Our target is a mean nearest-neighbour distance of 2.074 Å for LiSn2BiO6 (R3), within 0.001 Å. We vary the pressure and calculate each setting with PET-MAD-S 1.6+D3(BJ) in UPET. We restrict the search to 0, 2, 4, 6 and 8 GPa, since these are the only settings at which a run is possible.

Our first setting is 8 GPa. It gives 2.057 Å.

So far the result is too low. We know that pressure usually brings the atoms closer together. This points us to 4 GPa, and the run there gives 2.074 Å.

With this value inside the tolerance, the search is complete after two runs.